Calculations with PBEsol in VASP 6.6.1 are used to search 9 crystals that contain silicon for one whose effective electron mass comes to 0.384 mₑ, allowing a deviation of 0.070 mₑ, with one candidate calculated at a time. Earlier calculations have already provided the band gap for every candidate, and these values are collected below.

```
candidate              band gap (eV)
ZrSi2GeO8 (C2/m)                2.96
SiGe3As4O2 (P1)                 0.48
SiGe4SnN8 (C2/m)                1.46
TiSiS4 (I4_1/amd)               0.83
Sc4HfSi2GeO14 (Cm)              4.42
Hf3Si3N8 (P31c)                 2.29
InSiCN (P3m1)                   1.55
ScNbSi2O8 (I-4m2)               2.97
HfPdSi (half-Heusler)           0.71
```

For crystals that contain silicon, earlier results indicate that a larger band gap mostly comes with a larger effective electron mass. This relation is used to direct the search.

The search opens with Hf3Si3N8, for which the effective electron mass comes to 1.606 mₑ.

With the value too high, the next choice is SiGe3As4O2, which has a smaller band gap of 0.48 eV and gives 0.278 mₑ.

A linear estimate from the two latest results gives a band gap of about 0.62 eV for the target, and HfPdSi, which at 0.71 eV comes nearest among the remaining crystals, gives 0.649 mₑ.

After three runs, the search ends without a match. Taken together with the rule that guided the selection, the results so far place the wanted crystal at a band gap between 0.48 eV and 0.71 eV, yet none of the candidates still untried falls within that interval. The closest result obtained was that of SiGe3As4O2, at 0.278 mₑ.